Which of 11 crystals that contain aluminium has a density of 4.2 g/cm³, within 0.1 g/cm³? We calculate the density for one candidate at a time. Each run uses GFN1-xTB in tblite 0.8.0. For all candidates, the mean atomic mass is known in advance. It is listed below.

| candidate | structure | mean atomic mass (u) |
|---|---|---|
| Al7Sb2As2P3 | R3m | 48.2 |
| Al4GaP5 | Imm2 | 33.3 |
| AlGa3AsP3 | Cm | 50.5 |
| AlGa4SbAsP3 | Cm | 59.5 |
| Al4Ga3InAs2P6 | Cm | 48.0 |
| AlGa4As4P | Cm | 63.7 |
| Al5InP6 | P3m1 | 36.3 |
| Al4As3P | P3m1 | 45.5 |
| Al3GaSbAs3 | Ima2 | 62.1 |
| Al6AsP5 | P-4m2 | 32.6 |
| AlGa2As3 | Imm2 | 65.2 |

Among crystals that contain aluminium, a higher mean atomic mass mostly goes with a higher density. This is known from earlier results. It guides the choice of candidates.

1. We start with Al4GaP5. The result is 2.6 g/cm³.
2. We are below the target. Next is Al3GaSbAs3, with a higher mean atomic mass of 62.1 u. Its result is 4.4 g/cm³.
3. Draw a straight line through the last two points. It meets the target at a mean atomic mass of about 58.9 u. We take AlGa4SbAsP3, with 59.5 u, which gives 4.2 g/cm³.

The result is close enough to the target. This crystal is the answer.